The question addressed is which biaxial strain in the (001) plane brings the density of Sr4CoCuN4 (C2/m) to 4.759 g/cm³, within 0.004 g/cm³. Answers are obtained from r2SCAN calculations carried out in VASP 6.6.1. Calculations are available only at the following settings: -0.5, 0, +0.5 and +1 %.

The initial setting is 0 %. This gives 4.814 g/cm³. The result up to this point is too high. Given that stretching a crystal usually lowers its density, the setting +1 % is examined next. It gives 4.758 g/cm³. The target of 4.759 g/cm³ is thereby met within the tolerance, and the search stops here.